# Search among crystals of three elements for a given band gap

One candidate at a time, HSE06@PBE calculations in GPAW 26.7.0 give the band gap of 13 crystals of three elements, until one reaches 1.2 eV within 0.1 eV. The underlying structures come from a prior relaxation with r2SCAN.

The table lists the known mean atomic mass of every candidate.

| candidate | mean atomic mass (u) |
|---|---|
| B3Sb2As (Imm2) | 58 |
| K3Sb2Cl9 (P321) | 49 |
| SrSnO3 (P6_3mc) | 51 |
| Ga3InAs4 (P-43m) | 78 |
| CsCdCl3 (cubic perovskite) | 70 |
| Ge2SiN4 (Pm) | 33 |
| K3AuGe4 (Pmmn) | 76 |
| RbBS3 (P2_1/c) | 38 |
| HfWO5 (I4mm) | 63 |
| MgCd7Se8 (P3m1) | 90 |
| Cd6SeS5 (Cm) | 76 |
| K2SiF6 (Fm-3m) | 24 |
| Al3SbAs2 (Cm) | 59 |

Among crystals of three elements, a higher mean atomic mass has mostly gone with a smaller band gap in earlier results. The search uses this as a guide.

The first candidate is SrSnO3, with a band gap of 4.1 eV.

The value is above the target. A candidate with a higher mean atomic mass, K3AuGe4 at 76 u, gives 1.2 eV.

With the target of 1.2 eV met within tolerance, this crystal ends the search. In total, two runs were made.